Tuning the density of Ga2SbAs (P3m1) by share of As replaced by P

Exercise: at which share of As replaced by P does the density of Ga2SbAs (P3m1) reach 5.18 g/cm³, within 0.02 g/cm³? We answer this with PET-OMat-S calculations in UPET. Consider only 0, 33.3, 66.7 and 100 %, since runs at any other setting are not possible here.

At 100 %, the calculation yields 4.78 g/cm³. At the outermost setting the value is too low. The remaining candidates all lie on one side, and the next is 33.3 %. This run gives 5.06 g/cm³. From the last two runs, a linear estimate gives 5 %. The run at the nearest setting, 0 %, yields 5.18 g/cm³. The result is within the tolerance of the target value, so no further run is needed. The search took three runs.

The complete sequence of runs is summarized below.

| share replaced (%) | density (g/cm³) |
|---|---|
| 100 | 4.78 |
| 33.3 | 5.06 |
| 0 | 5.18 |